Screening crystals that contain copper for a target transverse speed of sound

The task is to find, among 10 crystals that contain copper, a crystal with a transverse speed of sound of 3.39 km/s, within 0.10 km/s. Candidates are calculated one at a time with PET-MAD-S 1.6 in UPET.

For each candidate, the volume per atom from previous calculations is given in the table below.

```
candidate,volume per atom (Å³)
YCuS2 (I-42d),23.06
CuScO2 (R-3m),12.70
CuSn (NiAs type),18.76
InCu2Pd2SnBi2 (P3m1),20.57
TiNbAl5Cu (P4/mmm),15.33
CuAu2Sn3 (C2/m),21.52
TaCu5 (P6_322),12.68
TlCuTe2 (I-42d),31.36
CuAgBr2 (R3m),25.91
TiTaCu6 (Pmm2),12.82
```

Earlier results for crystals that contain copper show that a larger volume per atom mostly comes with a lower transverse speed of sound. This trend guides the choice of candidates.

Candidate 1 is InCu2Pd2SnBi2, and the result is 1.57 km/s. Too low. Moving to a smaller volume per atom, the next candidate is CuScO2 (12.70 Å³), with a result of 3.35 km/s. The search ends here, since this crystal meets the target within the tolerance.